## Candidate search for a given band gap among crystals that contain oxygen

Target: a band gap of 0.55 eV, within 0.08 eV, among 10 crystals that contain oxygen. Candidates are calculated one at a time with PBE in CP2K. The table below lists the formation energy of every candidate, taken from earlier calculations.

```
candidate                  formation energy (eV/atom)
TaPO4 (Cmmm)                                  -1.8643
AuPbO2 (P6_3/mmc)                             -0.5886
Li2NbVO6 (R-3)                                -2.3440
ZrHf2SiO8 (Pmm2)                              -3.0032
YV2InO8 (I-4)                                 -2.4758
SrSn2PbO6 (Amm2)                              -1.6604
SrMoO3 (cubic perovskite)                     -2.3934
HfW2O6 (C2)                                   -2.1615
YScMn2O6 (P-3m1)                              -2.6709
ZrHf2TiO8 (C222)                              -3.4021
```

For crystals that contain oxygen, earlier results indicate that band gaps mostly fall as formation energies rise. Candidates are chosen accordingly. The first candidate is ZrHf2SiO8, with a band gap of 1.64 eV. Above target. HfW2O6, whose formation energy is higher at -2.1615 eV/atom, gives 0.33 eV. A straight line through the last two results puts the target at a formation energy of about -2.3029 eV/atom. Nearest among those left: Li2NbVO6 (-2.3440 eV/atom), giving 1.30 eV. No remaining candidate has a formation energy between -2.3440 eV/atom and -2.1615 eV/atom, the range implied by the results so far and by the search rule. The search therefore ends without a match. Closest value: 0.33 eV, for HfW2O6.